Which of 11 crystals that contain magnesium has an effective hole mass of 1.81 mₑ, within 0.06 mₑ? The effective hole mass is calculated with revTPSS in VASP 6.6.1, one candidate at a time. The structures used here come from an earlier relaxation with r2SCAN.

From earlier calculations we know the minimum direct gap of each candidate. These values are collected below.

\begin{tabular}{lr}
\hline
candidate & minimum direct gap (eV) \\
\hline
MgSnO2 (Pmmn) & 1.81 \\
MgCu2SiSe4 (Pmn2\_1) & 1.09 \\
Mg5Zn3Se4S4 (Cm) & 2.12 \\
Mg2Cd4Se3S3 (P3m1) & 1.29 \\
Mg2SiH2O5 (Imm2) & 4.96 \\
Mg4Hg2Te4SeS (C2) & 1.14 \\
SrMgSe2 (P4/mmm) & 1.17 \\
CaMgS2 (P4/mmm) & 2.54 \\
Mg4As2Se (P-6m2) & 0.86 \\
MgZnSn2O6 (R3) & 2.07 \\
MgCdC2S6 (R-3) & 1.48 \\
\hline
\end{tabular}

Among crystals that contain magnesium, a larger minimum direct gap mostly goes with a larger effective hole mass, according to earlier results. We use this to choose the next candidate. First, Mg2SiH2O5 is calculated. The result is 6.62 mₑ. Since the value is too high, we choose MgZnSn2O6, whose minimum direct gap is smaller, at 2.07 eV. Its result is 1.81 mₑ. The search is therefore complete after two runs, and this crystal is the answer.